# GaSb (zinc blende): adjusting biaxial strain in the (110) plane to reach a chosen mean nearest-neighbour distance

This section searches for the biaxial strain in the (110) plane that brings the mean nearest-neighbour distance of GaSb (zinc blende) to 2.6322 Å, within 0.0010 Å. All runs use PET-OMAD-S in UPET. The calculations are possible at -0.75, 0, +0.75 and +1.5 % and at no other setting.

At 0 %, our first run yields 2.6456 Å. The current value is too high, and stretching a crystal usually moves its atoms apart. The next setting is therefore -0.75 %. It returns 2.6327 Å. This lies within the tolerance of the target, so the search ends after two runs.